The volume per atom across crystals that contain tin: looking for a given value

There are 15 crystals that contain tin to choose from. The target is a volume per atom of 28.70 Å³, with a tolerance of 0.40 Å³. The candidates are calculated one after another with PBE+D3(BJ) in VASP 6.6.1. For all candidates, the mean atomic mass is already available. The following table lists it.

| candidate | structure | mean atomic mass (u) |
|---|---|---|
| W3SnTe2Se6 | Pm | 116.6 |
| NbSn3Te8 | P-6m2 | 122.5 |
| ZrSnSeS3 | P3m1 | 64.2 |
| SnBiSbS4 | I-4m2 | 82.5 |
| ZnSn7O8 | Pmm2 | 64.0 |
| ZrSn3Se5S3 | Pm | 78.2 |
| HfSn3Se4S4 | Cm | 81.6 |
| GeSnTeSe3 | P3m1 | 92.6 |
| TiSn4S10 | C2/m | 56.2 |
| Sn3PbI8 | P-3m1 | 131.5 |
| Sn4Te3S5 | Pm | 84.8 |
| PtSnSe2S2 | Pm | 89.3 |
| ZnSnS3 | R3c | 56.1 |
| TiSn4S10 | P-3m1 | 56.2 |
| Pt4SnSe10 | C2/m | 112.6 |

The choice of candidate follows earlier results. For crystals that contain tin, the mean atomic mass and the volume per atom mostly rise together.

For the first run, I chose W3SnTe2Se6. Its calculated volume per atom is 22.64 Å³. Since the value is too low, the search moves to a higher mean atomic mass. The next candidate is Sn3PbI8, with 131.5 u. It gives 40.60 Å³. Following a linear estimate, the target should lie at a mean atomic mass of about 121.6 u. No remaining crystal is closer to this than NbSn3Te8, at 122.5 u. Its result is 28.89 Å³. The result lies within the tolerance. This crystal is the answer, found after three runs.